The aim here is to find the strain along the line at right angles to a shortest lattice vector under uniaxial stress at which ZrHfSe4 (single layer) has a band gap of 0.87 eV, within 0.02 eV. The calculations use HSEsol in VASP 6.6.1. For the structures, we relied on a prior relaxation with PBEsol. We only have calculations at -2.4, -1.2, 0, +1.2 and +2.4 %, so those are the settings to choose from.

At +2.4 %, the first result is 1.07 eV.
An extreme setting was tried first. The value there is too high. Only one direction is left open. Setting 0 % is run next. It yields 0.99 eV.
Going by a straight line through the last two runs, the target should be at about -3.6 %. Running at the nearest setting, -2.4 %, gives 0.74 eV.
A linear estimate from the last two runs points to about -1.2 %. We use -1.2 %, the closest setting available, and get 0.86 eV.
That counts as a match for the target, and the search ends here after four runs.